Which of 11 chlorine-doped crystals has a substitution energy of 1.758 eV, within 0.200 eV? The substitution energy is calculated for one candidate at a time. The calculations use PBEsol in Quantum ESPRESSO 7.5. The distance to the site's neighbours of every candidate is known from earlier calculations. Here they are.

```
candidate  crystal structure                                                              defect  mean distance to neighbours (Å)
NaCrS2                  R-3m  Cl-doped, −3% biaxial strain in the (0001) plane, cell of 28 atoms                           2.5063
ScTaO4                 I-4m2                                          Cl-doped, cell of 30 atoms                           2.4977
La2O3                  P-3m1                                          Cl-doped, cell of 30 atoms                           2.7178
TiMoC2                  R-3m                                          Cl-doped, cell of 28 atoms                           2.4321
TiO2                  P3_121                                          Cl-doped, cell of 27 atoms                           2.3612
CdS              zinc blende                                          Cl-doped, cell of 32 atoms                           2.7564
PbBrF                 P4/nmm                                          Cl-doped, cell of 24 atoms                           3.3687
RuO2                P4_2/mnm                                          Cl-doped, cell of 24 atoms                           2.1987
MgZn3O4                 P3m1                                          Cl-doped, cell of 32 atoms                           2.3607
Si2N2O                Cmc2_1                                          Cl-doped, cell of 30 atoms                           2.2087
Cd2HgSe3               I-4m2                                          Cl-doped, cell of 30 atoms                           2.7919
```

Earlier results for chlorine-doped crystals show a trend. Those with a larger distance to the site's neighbours mostly have a lower substitution energy. This guides the choice.

First comes Cl-doped Cd2HgSe3. Its result is 0.037 eV. That is too low. So the next crystal should have a smaller distance to the site's neighbours. The choice is Cl-doped NaCrS2, with a distance to the site's neighbours of 2.5063 Å. It gives 0.317 eV. The value falls short. So the search moves to a smaller distance to the site's neighbours. Next is Cl-doped Si2N2O, with 2.2087 Å. It yields 6.380 eV. Draw a straight line through the last two results. It reaches the target near a distance to the site's neighbours of 2.4356 Å. The closest remaining candidate is Cl-doped TiMoC2, with 2.4321 Å. Its result is 1.195 eV. A straight line through the last two results puts the target at a distance to the site's neighbours of about 2.4078 Å. Among the crystals left, Cl-doped TiO2 comes nearest, at 2.3612 Å. It gives 3.004 eV. In all, five runs were made. None of them gave the wanted crystal. By the rule that guided the search, its distance to the site's neighbours should be between 2.3612 Å and 2.4321 Å. No untried candidate has a distance to the site's neighbours in that range. The closest value, 1.195 eV, was found for Cl-doped TiMoC2.